# Matching a target effective hole mass in RbI (rock salt) by varying the pressure

The pressure is sought at which the effective hole mass of RbI (rock salt) reaches 0.83 mₑ, within 0.02 mₑ. This is answered by calculations with rSCAN in GPAW 26.7.0. The runs are limited to 0, 1.5, 3 and 4.5 GPa.

First, 0 GPa is tried. It gives 1.20 mₑ. Too high a value was returned by the first run. That run had been made at an extreme setting. For this reason the remaining candidates all lie on one side, and 1.5 GPa is taken next. The result is 1.01 mₑ. From a linear estimate, the target is expected near 2.9 GPa. So 3 GPa is used, as the closest setting. The result is 0.91 mₑ. By a linear estimate, about 4.2 GPa is needed. This is rounded to 4.5 GPa. There, 0.84 mₑ is obtained. This lies within the tolerance of the target. The search is finished after four runs.